Screening of crystals that contain zirconium for a target longitudinal speed of sound

Target: a longitudinal speed of sound of 5.07 km/s, within 0.10 km/s, among 9 crystals that contain zirconium. Each candidate is calculated in turn with r2SCAN in the unnamed code. Values of mean nearest-neighbour distance from earlier calculations are given for each candidate in the table below.

```
candidate              mean nearest-neighbour distance (Å)
ZrWN (P3m1)                                          2.171
ZrNiGe (half-Heusler)                                2.536
Zr2NbCN2 (P3m1)                                      2.255
ZrTe (NiAs type)                                     2.931
ZrHf2CN2 (P3m1)                                      2.259
ZrNbSi (P3m1)                                        2.572
ZrNbMo2 (Heusler)                                    2.833
Zr3HfN4 (I4/mmm)                                     2.271
Zr2TaC2N (P-3m1)                                     2.280
```

Earlier results for crystals that contain zirconium show that those with a larger mean nearest-neighbour distance mostly have a lower longitudinal speed of sound. This was used to guide the choice. First candidate: Zr3HfN4. Result: 7.39 km/s. Since the last value exceeds the target, a candidate with a larger mean nearest-neighbour distance is chosen. ZrNbMo2 (2.833 Å) gives 5.07 km/s. The crystal sought has been found.